# Finding the biaxial strain in the (001) plane that gives TlCuTe2 (I-42d) a chosen mean nearest-neighbour distance

Using HSE06 in the unnamed plane-wave code, we look for the biaxial strain in the (001) plane that brings the mean nearest-neighbour distance of TlCuTe2 (I-42d) to 2.6657 Å, with a tolerance of 0.0005 Å. The available settings are limited to -1.5, -1, -0.5 and 0 %.

Our first try is at 0 %, which gives 2.6728 Å.

Our current value is too high, and stretching a crystal usually moves its atoms apart. The search therefore moves to -1 %, which gives 2.6656 Å. That is within the tolerance, so the search ends here.